# Selecting a crystal with a set density of states near the Fermi level from crystals of space group P6/mmm

Among 10 crystals of space group P6/mmm, the workflow seeks one with a density of states near the Fermi level within 0.02 states/eV per atom of 0.09 states/eV per atom, calculating the density of states near the Fermi level with PBEsol+SOC in FLEUR MaX-R8.1 for one candidate at a time. The structures were relaxed beforehand with PBEsol.

The following table gives the mean atomic mass of every candidate, known in advance.

```
candidate,mean atomic mass (u)
LaCu2,88.67
YSi2,48.36
ZrB2,37.61
LaGa2,92.79
CaZn5,61.16
HfB2,66.70
LaHg2,180.03
YZn5,69.30
LaZn5,77.63
TiB2,23.16
```

For crystals of space group P6/mmm, the density of states near the Fermi level is mostly higher where the mean atomic mass is higher, according to earlier results. The next candidate is chosen on this basis.

The first candidate is YZn5, with a density of states near the Fermi level of 0.32 states/eV per atom. Too high. A candidate with a lower mean atomic mass is next, ZrB2 (37.61 u), which gives 0.11 states/eV per atom. This crystal is the one sought, and the search ends.